Finding the biaxial strain in the (001) plane that gives Hf2CoNi3Si4 (C222) a chosen mean nearest-neighbour distance

The goal here is to find the biaxial strain in the (001) plane at which Hf2CoNi3Si4 (C222) has a mean nearest-neighbour distance of 2.3889 Å, within 0.0010 Å. We answer this with PBE, using VASP 6.6.1. Keep in mind that the settings are fixed in advance. Only -1.5, -0.75, 0, +0.75 and +1.5 % can be used.

The first run, at -1.5 %, gives 2.3633 Å. At this point the value is too low. It is known that stretching a crystal usually moves its atoms apart, so the search moves to 0 %. The result there is 2.3814 Å.

If we draw a straight line through the last two results, it meets the target at roughly +0.62 %. We use the closest setting, +0.75 %, and obtain 2.3852 Å. A linear estimate from the last two runs puts the target near +1.48 %. The nearest setting we can use is +1.5 %. It gives 2.3893 Å. This meets the tolerance, and the search finishes.

All runs described so far are summarised below, in the order in which they were performed.

```
strain (%)  mean nearest-neighbour distance (Å)
-1.5                                     2.3633
0                                        2.3814
0.75                                     2.3852
1.5                                      2.3893
```